Which of 8 tin-doped crystals that contain silicon has a substitution energy of 1.2 eV, within 0.2 eV? To answer this, the substitution energy of one candidate after another is calculated with r2SCAN+rVV10 in the unnamed plane-wave code.

The change in volume per atom of each candidate is already known from earlier calculations and is listed in the table below.

| candidate | crystal structure | defect | change in volume (%) |
|---|---|---|---|
| CoSi2 | fluorite | Sn-doped, cell of 24 atoms | 6.77 |
| TiFe4Si3 | P4/mmm | Sn-doped, cell of 32 atoms | 2.72 |
| ScGaSiGeO7 | P1 | Sn-doped, cell of 44 atoms | 2.30 |
| ZnSiN2 | Pna2_1 | Sn-doped, cell of 32 atoms | 3.53 |
| SiBi4Te7 | P-3m1 | Sn-doped, cell of 48 atoms | -0.81 |
| SiN2 | Pa-3 | Sn-doped, cell of 48 atoms | 2.92 |
| ZnCu2SiTe4 | I-42m | Sn-doped, cell of 32 atoms | 1.88 |
| FeSi | CsCl type | Sn-doped, cell of 32 atoms | 3.03 |

Earlier results for tin-doped crystals that contain silicon show that those with a larger change in volume per atom mostly have a higher substitution energy. This trend guides the choice of the next candidate.

The search starts with Sn-doped SiBi4Te7. Its calculated substitution energy is 0.1 eV. As the result falls short of the target, we turn to a crystal with a larger change in volume per atom, namely Sn-doped ScGaSiGeO7 (2.30 %), which yields 0.5 eV. The result lies below the target, so the next choice is Sn-doped FeSi, with a larger change in volume per atom of 3.03 %. This gives 3.3 eV. A straight line through the last two results puts the target at a change in volume per atom of about 2.48 %. Of the crystals left, Sn-doped TiFe4Si3 comes nearest (2.72 %), and it gives 3.0 eV. In total the search used four runs. By the results obtained and the rule that steered the choice of candidates, the crystal being sought should have a change in volume per atom somewhere between 2.30 % and 2.72 %. Since none of the remaining candidates lies in this range, the search ends without finding one. Among the results, Sn-doped ScGaSiGeO7 came closest with 0.5 eV.